This workflow looks for the share of Ag replaced by Co that brings the density of Ag (fcc) to 9.54 g/cm³, with a tolerance of 0.04 g/cm³. The calculations use PBE in Quantum ESPRESSO. Runs are available only at the following settings: 0, 25, 50, 75 and 100 %.

The first run, at 75 %, gives 9.35 g/cm³.

This is below the target, and a single run does not show which way to move, so a second run is made at 50 %. It gives 9.53 g/cm³. With 9.53 g/cm³ at 50 %, the target is met, and the search ends after two runs.